Biaxial strain in the (001) plane as a control of the band gap in Ba2HfTiO6 (P4/mmm)

For Ba2HfTiO6 (P4/mmm), we seek the biaxial strain in the (001) plane giving a band gap of 1.757 eV, with a tolerance of 0.008 eV, from PBEsol calculations carried out in Quantum ESPRESSO. Calculations are available only at -1.5, 0, +1.5 and +3 %.

We begin at +3 %, which gives 1.691 eV. Because the first run, at the end of the range, produced a value below the target, the search continued on the only side left. The run at 0 % gave 1.834 eV. The linear estimate from the last two runs places the target near +1.6 %. We run at +1.5 %, the closest available setting, and obtain 1.760 eV. The target of 1.757 eV is thus met within the tolerance, and the search stops here.